Finding the pressure that gives NiSi2 (fluorite) a target mean nearest-neighbour distance

For NiSi2 (fluorite) we ask which pressure gives a mean nearest-neighbour distance of 2.32 Å within 0.01 Å. The answer comes from a series of PET-OMAD-S calculations carried out in UPET. Keep in mind that runs are possible only at 0, 4, 8, 12 and 16 GPa.

The first run, at 0 GPa, gives 2.34 Å.

At this point the value is too high. Recall that pressure usually brings the atoms closer together. Following this, we move to 4 GPa, which gives 2.32 Å. With this, we are within the tolerance of the target, and no further runs are needed.